We search 12 crystals that contain selenium for an effective hole mass of 0.226 mₑ, within 0.020 mₑ, calculating one candidate at a time with PBEsol in VASP. From earlier calculations, each candidate has the following band gap:

| candidate | structure | band gap (eV) |
|---|---|---|
| Sc2Ge2Te3Se2 | Cm | 0.43 |
| MgZnSnSe4 | Aem2 | 1.16 |
| Cd8Te7Se | Pmm2 | 0.52 |
| Cd2PbSe3 | P3m1 | 0.83 |
| MgCd2Se2S | P2_1 | 1.39 |
| Cd4TeSe2S | Pmm2 | 0.41 |
| Zn2Cd4SeS5 | P3m1 | 0.64 |
| CaY2Se4 | spinel | 2.04 |
| In4TeSeS2 | Pm | 0.47 |
| LaLuMgSe4 | I4mm | 1.01 |
| Cd6TeSe3S2 | Cm | 0.56 |
| CdSe | zinc blende | 0.47 |

Among crystals that contain selenium, a larger band gap mostly goes with a larger effective hole mass, according to earlier results. This guides our next pick.

We begin the search with Zn2Cd4SeS5 and obtain 0.332 mₑ. Too high. A smaller band gap should help, so we try Sc2Ge2Te3Se2 (0.43 eV) and get 0.223 mₑ. So this is the crystal we want. The search takes two runs in total.